## Strain along [100] under uniaxial stress needed to reach a target density in GaTlTeSe (Fmmm)

For GaTlTeSe (Fmmm), the question is which strain along [100] under uniaxial stress gives a density of 7.20 g/cm³, within 0.01 g/cm³. Calculations with PET-OMAD-S, run in UPET 0.3.1, are used to answer it. Calculations are available only at the following settings: -1.6, -0.8, 0, +0.8 and +1.6 %.

A first calculation at -1.6 % yields 7.27 g/cm³. Because stretching a crystal usually lowers its density, a result that is too high tells us which side to search on. The next run uses 0 % and gives 7.23 g/cm³. The direction was right but the step too short. A run further on, at +0.8 %, gives 7.21 g/cm³. This is close enough to 7.20 g/cm³ to stop, after three runs in total.